Finding the strain along [010] under uniaxial stress for a set mean nearest-neighbour distance in Co3Cu3Sn2 (Pmm2)

The search varies the strain along [010] under uniaxial stress until the mean nearest-neighbour distance of Co3Cu3Sn2 (Pmm2) matches 2.5831 Å within 0.0006 Å, using MACE-MPA-0 in MACE. Runs are possible at -2.25, -1.5, -0.75 and 0 % only.

The first run, at -0.75 %, gives 2.5862 Å. The current value is too high. It is known that stretching a crystal usually moves its atoms apart. This points the search to -1.5 %, and the run there gives 2.5833 Å. This lies within the tolerance, so the search stops here.